### FeNi (P4/mmm): biaxial strain in the (001) plane for a specified net spin moment per atom

For FeNi (P4/mmm), the biaxial strain in the (001) plane giving a net spin moment per atom of 1.55 μB, within 0.01 μB, is located through PBEsol calculations in GPAW. Calculations can be set up at -2.4, -1.2, 0, +1.2 and +2.4 % and at no other settings.

The search begins at 0 %, with a result of 1.58 μB. Above target, direction unknown. Next run at -1.2 %: 1.55 μB. The result lies within the tolerance, and no further runs are needed.